## Candidate search for a given ionisation energy among films with (10-10) faces

Which of 16 films with (10-10) faces has an ionisation energy of 6.11 eV, within 0.10 eV? The ionisation energy is calculated with HSE06@PBE in GPAW for one candidate at a time. The calculations use structures relaxed earlier with PBE. Band gap from earlier calculations, by candidate:

| candidate | crystal structure | film | band gap (eV) |
|---|---|---|---|
| Si5PbC6(10-10) | P31m | 14.4 Å | 2.39 |
| In2AsP(10-10) | – | 8 Å, P at the surface | 1.48 |
| MgCdSe2(10-10) | P6_3mc | 7.5 Å | 2.24 |
| CsTlI2(10-10) | P-3m1 | 9.0 Å | 3.73 |
| SiO2(10-10) | P3_121 | 11.6 Å | 4.30 |
| Na3Sb(10-10) | P6_3/mmc | 4.6 Å | 0.85 |
| SiSn(10-10) | wurtzite | 11.1 Å, H-capped | 1.40 |
| MgZn5O6(10-10) | P31m | 14.8 Å | 3.05 |
| AlGa2In3As3P3(10-10) | P31m | 18.5 Å | 1.28 |
| Li3Al2GaO6(10-10) | P31m | 4.6 Å | 3.90 |
| Mg2Zn3SnSe3S3(10-10) | P31m | 6.0 Å | 1.92 |
| BN(10-10) | wurtzite | 4.4 Å | 5.54 |
| MgZnO2(10-10) | R-3m | 4.4 Å | 2.50 |
| Pb3Te2Se(10-10) | P-3m1 | 3.9 Å | 0.59 |
| Al5GaN6(10-10) | P31m | 14.1 Å | 4.16 |
| Zn2SeS(10-10) | P6_3mc | 3.4 Å | 3.34 |

The choice relies on earlier results for films with (10-10) faces: where the band gap is larger, the ionisation energy is mostly higher. The first candidate is Mg2Zn3SnSe3S3(10-10), with an ionisation energy of 5.33 eV. That is too low. Next comes a crystal with a larger band gap: MgZnO2(10-10), at 2.50 eV. It gives 5.60 eV. From a straight line through the last two points, the target corresponds to a band gap of about 3.60 eV. CsTlI2(10-10), at 3.73 eV, comes nearest among those left and yields 6.05 eV. This crystal satisfies the search for 6.11 eV. Total: three runs.